# Finding the biaxial strain in the (001) plane that gives Hf2TiSiO8 (Cmm2) a chosen mean nearest-neighbour distance

At what biaxial strain in the (001) plane does the mean nearest-neighbour distance of Hf2TiSiO8 (Cmm2) come to 1.9010 Å, within 0.0010 Å? I answered this with SevenNet-0 calculations in SevenNet. In practice, runs were possible at the following settings and no others: -3, -2, -1 and 0 %.

I started at 0 %, which gives 1.9072 Å. It is known that stretching a crystal usually moves its atoms apart. As the result up to this point was too high, this pointed towards -2 %, which gave 1.8937 Å. A linear estimate from the last two runs puts the target at roughly -0.9 %, so the next run was at -1 %, the closest setting available. It gives 1.9006 Å. This is within the tolerance, so the search ended here.